At which biaxial strain in the (110) plane does the volume per atom of CdTe (zinc blende) come to 34.192 Å³, within 0.030 Å³? Calculations with AM05+SOC in VASP are used to answer this. Runs are possible at -1.5, -1, -0.5 and 0 % only, so the answer has to be one of these settings.

The first run, at 0 %, gives 34.771 Å³. It is known that stretching a crystal usually gives it more volume. With the current value too high, this points to -1 %, and the result there is 34.384 Å³.

A straight line through the last two runs reaches the target at about -1.50 %. The nearest available setting is -1.5 %, which gives 34.196 Å³. With this value inside the tolerance, the search stops after three runs.